The aim is to determine the biaxial strain in the (001) plane for which Ba2ZrTiO6 (P4/mmm) attains a band gap of 2.078 eV, within a tolerance of 0.008 eV. The calculations are carried out in CP2K 2026.2 with PBE. Calculations are available only at the following settings: -2, -1, 0, +1 and +2 %.

Starting at 0 %, the value obtained is 2.117 eV.

The value is too high, and one run alone does not indicate how the setting should change. A second calculation at -2 % yields 2.162 eV.

From the last two runs, a linear estimate puts the target at about +1.7 %. Of the settings available, +2 % lies closest, and there the result is 2.011 eV.

With the target enclosed by the runs at 0 % and +2 %, the following calculation is made at the intermediate setting +1 %, giving 2.073 eV.

This lies within the tolerance around the target of 2.078 eV, and the search ends after four runs.